Searching crystals that contain potassium for a target formation energy

Task: find which of 10 crystals that contain potassium has a formation energy of -1.00 eV/atom within 0.10 eV/atom, calculating the formation energy with MACE-MPA-0 in MACE for one candidate at a time. Earlier calculations give the volume per atom of each candidate:

| candidate | volume per atom (Å³) |
|---|---|
| KSb2 (C2/m) | 39.3 |
| K3LiO2 (Pn-3m) | 20.2 |
| K3BrCl2 (P-6m2) | 34.6 |
| K3Ta3B2O12 (P-62m) | 13.5 |
| K3Ta2NbB2O12 (Amm2) | 13.6 |
| KLi2Ta2Nb2AgO12 (R3) | 12.5 |
| K3In3Bi2 (P-6m2) | 38.4 |
| K5AgS3 (P-62m) | 33.1 |
| KLaHf2O6 (Amm2) | 14.1 |
| KLaO2 (R-3m) | 19.2 |

In earlier results for crystals that contain potassium, volumes per atom and formation energies mostly rise together, a larger volume per atom going with a higher formation energy. This guides the choice. Start with K3In3Bi2: -0.11 eV/atom. Above the target, so a smaller volume per atom is needed: K5AgS3, at 33.1 Å³, gives -0.82 eV/atom. The result is too high. K3LiO2, with the smaller volume per atom of 20.2 Å³, follows and gives -1.07 eV/atom. This is the crystal sought. The search took three runs.